Here the question is which of 12 crystals of four elements reaches a volume per atom of 30.2 Å³ within 0.8 Å³, answered by calculating one candidate at a time with SevenNet-l3i5 in SevenNet 0.13.0.

Each candidate's mean atomic mass, known before the search, is shown below.

```
candidate    structure  mean atomic mass (u)
LaTiSO2         P4/mmm                    50
GaCdSbSe           R3m                    96
Fe3CoNi5Pt3       Pmm2                    92
ZrTiW2Si4           Pm                    77
Sr2HfSnO6       P4/mbm                    57
MgZn2SnO4           P1                    42
ScAl2GaO6           Cm                    26
TaNb2Si9C12       P31m                    32
AlGa2In2Sb5       Imm2                   100
ZrTi2Pb3O9        Pmm2                    64
Zr2Hf3NO4          R3m                    80
Ba2ZrSnSe6      P4/mmm                    96
```

Earlier results for crystals of four elements show that those with a higher mean atomic mass mostly have a larger volume per atom. This trend guided the choice of candidates. Calculation starts with AlGa2In2Sb5, which gives 32.4 Å³. As the value is above the target, Fe3CoNi5Pt3 is chosen next for its lower mean atomic mass of 92 u, and it gives 12.5 Å³. Since the value falls short, a candidate with a higher mean atomic mass comes next. That is GaCdSbSe (96 u), which gives 29.9 Å³. With 29.9 Å³, GaCdSbSe meets the target after three runs.